The task is to determine the pressure at which the density of MgCdSn2O4 (Pm) reaches 6.48 g/cm³, within 0.05 g/cm³. This is addressed by calculations with MACE-MPA-0+D3(BJ) in MACE. Calculations are available only at the following settings: 0, 4, 8 and 12 GPa.

The search begins at 0 GPa, which gives 5.59 g/cm³. At this stage the result is too low. It is known that pressure raises the density. The search therefore moves to 4 GPa, where the value is 5.96 g/cm³. Drawing a straight line through the two most recent results gives an estimate of about 9.6 GPa. At 8 GPa, the nearest setting available, the value is 6.24 g/cm³. Using a linear estimate from the last two runs, the target lies at about 11.4 GPa. The nearest available setting, 12 GPa, gives 6.50 g/cm³. The result is close enough to the target, and the search stops after four runs.